At which biaxial strain in the (100) plane does the volume per atom of Zr3TiO8 (C222) come to 13.25 Å³, within 0.01 Å³? Calculations with PBEsol, run in VASP 6.6.1, are used to settle this. The available settings are -2.25, -1.5, -0.75 and 0 %, and runs at any other setting are not possible.

At -0.75 %, the starting point, the result is 13.41 Å³.

The latest result is too high. The next setting is taken from the side indicated by the fact that stretching a crystal usually gives it more volume, so the search proceeds to -1.5 %, where the value is 13.34 Å³.

A linear estimate based on the last two runs gives about -2.46 %, and the run at the nearest available setting, -2.25 %, results in 13.25 Å³.

The result is within the tolerance, so the workflow accepts it and stops the search.

Each run mentioned above appears in the table below, listed in the order of execution.

```
strain (%),volume per atom (Å³)
-0.75,13.41
-1.5,13.34
-2.25,13.25
```